Searching crystals of four elements for a wanted maximum zone-centre phonon frequency without LO shift

The search runs over 12 crystals of four elements. The target maximum zone-centre phonon frequency without LO shift is 740 cm⁻¹, within 20 cm⁻¹. One candidate at a time gets a PET-OMat-S calculation in UPET 0.3.1. From earlier calculations, we already know the volume per atom of each candidate. Here they are.

| candidate | structure | volume per atom (Å³) |
|---|---|---|
| TiZnCu2S4 | I-4 | 19.2 |
| ZrSi5SnC5 | Cm | 13.7 |
| CoPtSiGe | P2_1/m | 14.3 |
| CdSn4Te2S3 | R3m | 27.3 |
| Ga5InSb5N | Pmm2 | 27.2 |
| CaHfPN | R3m | 16.7 |
| Pb6Te3SeS2 | Pmmm | 31.8 |
| CaMgAsBr | Pmm2 | 33.4 |
| Ni6Cu2PdSn3 | P-3m1 | 13.6 |
| In2CuAg3Sn2 | Pm | 21.5 |
| Nb2Si2Ge3C | Amm2 | 19.0 |
| RbYMo2O6 | P4/mmm | 13.2 |

Earlier results for crystals of four elements show a trend. Those with a larger volume per atom mostly have a lower maximum zone-centre phonon frequency without LO shift. We use this to guide the choice.

First up is CdSn4Te2S3, which gives 211 cm⁻¹. The value is below the target. Next comes a crystal with a smaller volume per atom: RbYMo2O6, at 13.2 Å³. Its result is 730 cm⁻¹. That result falls inside the tolerance. The search ends here with this crystal, after two runs.